## On finding a specified substitution energy among copper-doped crystals

Among 12 copper-doped crystals, we seek a crystal whose substitution energy equals 5.308 eV to within 0.300 eV. Candidates are calculated one after the other with r2SCAN, using the unnamed plane-wave code.

For each candidate, the table below gives the distance to the site's neighbours obtained in previous calculations.

| candidate | crystal structure | defect | mean distance to neighbours (Å) |
|---|---|---|---|
| ZrNi2Si2 | I4/mmm | Cu-doped, cell of 25 atoms | 2.303 |
| GeO2 | Pbcn | Cu-doped, cell of 24 atoms | 1.933 |
| NbN | WC type | Cu-doped, cell of 36 atoms | 2.321 |
| NbRu3 | P4/mmm | Cu-doped, −1.6% biaxial strain in the (001) plane, cell of 32 atoms | 2.713 |
| Mg3ZnO4 | P2/m | Cu-doped, cell of 32 atoms | 2.126 |
| AuPt | WC type | Cu-doped, cell of 36 atoms | 2.801 |
| PbTiO3 | P4mm | Cu-doped, cell of 40 atoms | 1.955 |
| CaF2 | fluorite | Cu-doped, cell of 24 atoms | 2.275 |
| MgSnO3 | R-3 | Cu-doped, cell of 40 atoms | 2.138 |
| Ag2S3 | Fdd2 | Cu-doped, cell of 30 atoms | 2.231 |
| ZrTiSi2Ge2 | C2 | Cu-doped, cell of 36 atoms | 2.929 |
| NaZnAs | P4/nmm | Cu-doped, cell of 24 atoms | 2.554 |

Within copper-doped crystals, those with a larger distance to the site's neighbours have in earlier results mostly shown a lower substitution energy. The next candidate is chosen with this in mind.

Starting with Cu-doped ZrTiSi2Ge2, one obtains 1.174 eV. The result falls short of the target. The next candidate is therefore Cu-doped NaZnAs, whose distance to the site's neighbours is smaller at 2.554 Å. Its result is 0.531 eV. Contrary to expectation, the calculation for Cu-doped NaZnAs moves the result away from the target. The distance to the site's neighbours is therefore not decisive by itself. The search is continued. Since the value is too low, the search moves to a smaller distance to the site's neighbours and takes Cu-doped Mg3ZnO4 (2.126 Å), which yields 2.025 eV. This is too low, so a crystal with a smaller distance to the site's neighbours is taken next: Cu-doped GeO2, with a distance to the site's neighbours of 1.933 Å. It gives 5.415 eV. With this result the search among the crystals is complete, after four runs.